Tuning the volume per atom of Ti2CN (R-3m) by biaxial strain in the (0001) plane

At which biaxial strain in the (0001) plane does the volume per atom of Ti2CN (R-3m) come to 9.553 Å³, within 0.020 Å³? We answer this with calculations using PET-OMAD-S in UPET. The setup permits runs at 0, +1, +2 and +3 %. No intermediate or further settings enter the calculation.

Starting at +2 %, we find 9.824 Å³. So far the value is too high. We know that stretching a crystal usually gives it more volume. The next run therefore uses +1 % and returns 9.689 Å³. The last two runs define a line that meets the target at roughly 0.0 %. We take the nearest setting, 0 %, and get 9.560 Å³. With this result inside the tolerance around the target of 9.553 Å³, the search concludes after three runs.